The aim is to find the share of Mg replaced by Sb at which Mg2PN3 (Cmc2_1) has a lattice parameter b of 5.717 Å (tolerance 0.009 Å). Calculations were run with HSE06 in the unnamed code. The available settings are limited to 0, 6.25, 12.5 and 25 %.

A first calculation at 12.5 % returns 5.736 Å. As the result exceeds the target and one run cannot indicate the way to go, a further calculation is done at 0 %, with a result of 5.645 Å. The target lies between the results at 0 % and 12.5 %, so 6.25 %, between the two, is tried next. It gives 5.692 Å. The settings 6.25 % and 12.5 % are adjacent, and their results bracket 5.717 Å. Neither is close enough, so no setting is accepted. The nearest result is 5.736 Å, from 12.5 %, and a straight line between the two points crosses the target at about 9.8 %.